At which biaxial strain in the (001) plane does the volume per atom of In5BiSb4 (Imm2) reach 35.5 Å³, to within 0.1 Å³? Calculations with PBEsol in VASP 6.6.1 are used to find out. A run may be requested at -1.5, -0.75, 0, +0.75 and +1.5 %, but not at any other setting.

We begin at 0 %, which gives 35.3 Å³.
The value so far is too low. Since stretching a crystal usually gives it more volume, the next setting to try is +0.75 %, which gives 35.5 Å³.
The result falls within the tolerance, so no further runs are needed. In all, two runs were made.